**Searching among crystals that contain nickel for a given density**

We have 10 crystals that contain nickel and want one with a density of 8.97 g/cm³, allowing 0.20 g/cm³. Calculations with SevenNet-l3i5 in SevenNet are made for one candidate at a time.

Each candidate's mean atomic mass is already available. The table below collects these values.

| candidate | structure | mean atomic mass (u) |
|---|---|---|
| CoNiPt | P3m1 | 104.2 |
| Ni3CuSn2 | P6/mmm | 79.5 |
| Al4CoNi2Pt | I4/mmm | 59.9 |
| GaNi3 | Cu3Au type | 61.5 |
| Ni5Pt | Cmmm | 81.4 |
| LiGa2Ni | Heusler | 51.3 |
| MnNi2Pt | Pmmm | 91.9 |
| CdNiSb4 | P2_1/c | 109.7 |
| Co2NiRuSi8 | P2/m | 41.9 |
| NiPd2IrGe2 | P-4m2 | 101.5 |

Among crystals that contain nickel, a higher mean atomic mass has mostly gone together with a higher density in earlier results, and this guides our choice. The search opens with NiPd2IrGe2. Its density is 11.23 g/cm³. This is too high, so we turn to a crystal with a lower mean atomic mass: Ni5Pt, whose mean atomic mass is 81.4 u. It gives 11.53 g/cm³. Here the rule of thumb fails: the result for Ni5Pt moved away from the target. The mean atomic mass alone does not fix the outcome, and we keep searching. Since we are above the target, we choose a crystal with a lower mean atomic mass. GaNi3, at 61.5 u, gives 8.93 g/cm³. The search is finished, since this crystal comes close enough to 8.97 g/cm³. It took three runs.